## Finding a crystal with a given minimum direct gap among crystals that contain boron

Here is a search problem. Which of these 10 crystals that contain boron has a minimum direct gap of 1.44 eV to within 0.30 eV? We answer it with VASP at the HSE06 level, one candidate after another. A relaxation with r2SCAN provided the crystal structures for these calculations.

To guide the choice, we use the mean atomic mass, which is known for all candidates:

| candidate | structure | mean atomic mass (u) |
|---|---|---|
| ScInB2S6 | R-3 | 37 |
| BAs | R-3m | 43 |
| NaBO2 | I-42d | 16 |
| AlBN2 | Pmc2_1 | 16 |
| B5Sb2AsP2 | R3m | 43 |
| CuBC4N4 | P-43m | 18 |
| B2SbAs | Cm | 55 |
| B3AsP2 | P3m1 | 28 |
| LiBO2 | I-42d | 12 |
| B2SbP | R3m | 44 |

This trend holds for crystals that contain boron in earlier results: a higher mean atomic mass mostly comes with a smaller minimum direct gap. It helps us decide which candidate to try.

The first candidate is NaBO2. Its minimum direct gap comes out as 8.46 eV. Since the result exceeds the target, the next candidate has a higher mean atomic mass. This is B2SbAs (55 u), which gives 1.28 eV. That matches the target of 1.44 eV, so the search ends with this crystal.